# Minimum optical phonon frequency of Mg3CdS4 (P-43m) as a function of biaxial strain in the (111) plane

Calculations with PBEsol, carried out in VASP 6.6.1, are used to find the biaxial strain in the (111) plane that brings the minimum optical phonon frequency of Mg3CdS4 (P-43m) to 66 cm⁻¹, within 1 cm⁻¹. Of all possible settings, only -4.5, -3, -1.5 and 0 % are covered by calculations.

At 0 %, the starting point, the result is 79 cm⁻¹. Too high a value at the very first setting, which lies at one end of the range, leaves settings on one side only. Of these, -1.5 % is tried next and gives 76 cm⁻¹. The last step went the right way but not far enough, so the next run goes further, to -3 %. It gives 72 cm⁻¹. A straight line through the last two runs reaches the target at about -5.2 %. The nearest available setting is -4.5 %, which gives 66 cm⁻¹. Here the result is close enough to 66 cm⁻¹ to fall within the tolerance, which ends the search.